The question here is which biaxial strain in the (10-10) plane sets the band gap of ScAlIn2O6 (R3) to 4.352 eV, within 0.010 eV, and we answer it with B3LYP calculations in VASP 6.6.1. The crystal structures come from an earlier relaxation with r2SCAN. The available settings are -1.2, 0, +1.2 and +2.4 %, and no others.

At 0 %, the first run yields 4.562 eV. Since the result is too high and one run does not fix the direction, a second run follows at −1.2 %. It gives 4.607 eV. The direction is wrong. At +2.4 %, on the opposite side, the result is 4.358 eV. The value falls within the tolerance, and the search concludes here.